# Setting the minimum direct gap of GaN (wurtzite) by varying the strain along [0001] under uniaxial stress

Sought: the strain along [0001] under uniaxial stress that brings the minimum direct gap of GaN (wurtzite) to 2.880 eV, within 0.008 eV. Each run uses G0W0@PBE in VASP. Geometries come from a prior relaxation with PBE. The available settings are -2, -1, 0, +1 and +2 %. No other setting can be run.

At +1 %, the first calculation gives 2.715 eV. That is too low, and one run does not show which way to go, so a second run follows at +2 %. It gives 2.600 eV. The last two runs, joined by a straight line, point to about -0.4 %. At 0 %, the nearest available setting, the result is 2.821 eV. Drawing a straight line through the last two results puts the target near -0.5 %. The run at -1 %, the nearest setting, gives 2.859 eV. A straight line through the last two runs reaches the target at about -1.6 %. The nearest available setting, -2 %, gives 2.879 eV. This is within the tolerance. The search is complete after five runs.